The aim is to find the strain along [110] under uniaxial stress at which BaMn2Sb2 (I4/mmm) has a uniaxial stress of -1.0 GPa, to within 0.1 GPa. Runs are made with MACE-MPA-0 in MACE 0.3.16. The available settings are -2.4, -1.2, +1.2 and +2.4 %. Runs at other values are not possible.

Starting at +2.4 %, the value comes out as 0.9 GPa.

The value so far is too high. Since more stretching needs more tensile stress, the next setting should lie on the side that corrects this, so the next run uses -1.2 %. It gives -0.5 GPa.

Drawing a straight line through the last two points puts the target near -2.5 %. We run at -2.4 %, the closest setting, and get -1.1 GPa.

This is within the tolerance, so the search stops here.